For ScCu3Se3 (R-3), the question is which pressure gives a lattice parameter c of 18.835 Å within 0.060 Å. Each run is an r2SCAN calculation in VASP. Calculations are available only at 0, 5, 10 and 15 GPa.

The first run, at 5 GPa, gives 18.946 Å. The value so far is too high. Since pressure usually shortens the lattice parameters, the next run uses 15 GPa, which gives 18.423 Å. With the target between the values at 5 GPa and 15 GPa, 10 GPa is tried next and gives 18.654 Å. Neither 5 GPa nor 10 GPa, two neighbouring settings, gives a result within the tolerance, although the target of 18.835 Å lies between them. Setting 5 GPa is closer, with 18.946 Å. The target would be reached at about 6.9 GPa on a straight line between the two.